### Adjusting pressure to reach a chosen lattice parameter c in AlGaIn2S6 (P-6m2)

Using GPAW with PBEsol, the search determines the pressure at which the lattice parameter c of AlGaIn2S6 (P-6m2) equals 15.10 Å, within a tolerance of 0.02 Å. No runs can be made between the listed settings, which are 0, 1, 2 and 4 GPa.

The initial run is made at 1 GPa and returns 15.21 Å. It is known that pressure usually shortens the lattice parameters. With the value so far too high, the workflow continues on the side this indicates and calculates 4 GPa, which yields 15.06 Å. Since the results at 1 GPa and 4 GPa bracket the target, the workflow continues at 2 GPa, which lies between them, and obtains 15.16 Å. The search ends without a setting that satisfies the tolerance. Its best result comes from 4 GPa, at 15.06 Å. Since the target of 15.10 Å falls between the values for the adjacent settings 2 GPa and 4 GPa, a linear estimate between them puts the matching setting near 3.2 GPa.